Which of 13 crystals of two elements has a maximum zone-centre phonon frequency without LO shift of 196 cm⁻¹, within 20 cm⁻¹? The maximum zone-centre phonon frequency without LO shift is calculated for one candidate at a time with AM05 in SIESTA 5.4.2.

The bulk modulus of each candidate is known from earlier calculations and is listed below.

| candidate | structure | bulk modulus (GPa) |
|---|---|---|
| GaAs | wurtzite | 66 |
| WN | WC type | 414 |
| ScN | rock salt | 208 |
| Ca3In2 | P4/mbm | 32 |
| SiO2 | rutile | 286 |
| InAs | zinc blende | 53 |
| LiAg7 | Fm-3m | 99 |
| Mg2Si | antifluorite | 58 |
| InP | wurtzite | 64 |
| HgTe | zinc blende | 49 |
| AlN | wurtzite | 199 |
| SrLa | WC type | 22 |
| NaIn2 | P6/mmm | 28 |

For crystals of two elements, previous results indicate that the maximum zone-centre phonon frequency without LO shift is mostly higher where the bulk modulus is higher. The choice of candidates is guided accordingly.

For the first candidate, Mg2Si, the maximum zone-centre phonon frequency without LO shift comes out as 285 cm⁻¹. The result is too high, so a crystal with a lower bulk modulus is taken next: SrLa, with a bulk modulus of 22 GPa. It gives 114 cm⁻¹. A straight line through the last two results puts the target at a bulk modulus of about 39 GPa. Of the remaining candidates, Ca3In2 comes closest (32 GPa), and it gives 190 cm⁻¹. This crystal therefore meets the requirement, and the search concludes after three runs.